To find which of 12 crystals of space group Fm-3m that contain sulfur reaches a lattice parameter a of 9.4910 Å within 0.0100 Å, we ran PBE calculations in VASP 6.6.1, one candidate at a time.

Each candidate's mean atomic mass was available before the search:

```
candidate,mean atomic mass (u)
CrMoS6,43
Sr2MgReS6,58
Na2TaNbS6,51
Rb2TaNbS6,64
Cd3WS6,71
Mg2ScTaS6,47
Sr2ZnWS6,62
K2TaNbS6,54
Zn3WS6,57
Cs2TaVS6,69
ScTaPb2S6,83
NaPb2S6I,76
```

For crystals of space group Fm-3m that contain sulfur, earlier results indicated that the lattice parameter a is mostly larger where the mean atomic mass is higher. The choice was guided by this. First calculated was Cs2TaVS6, with a lattice parameter a of 9.7179 Å. Since the result was too high, we chose Zn3WS6, with a lower mean atomic mass (57 u). Its result was 9.4960 Å. The result was within the tolerance, and the search ended with this crystal.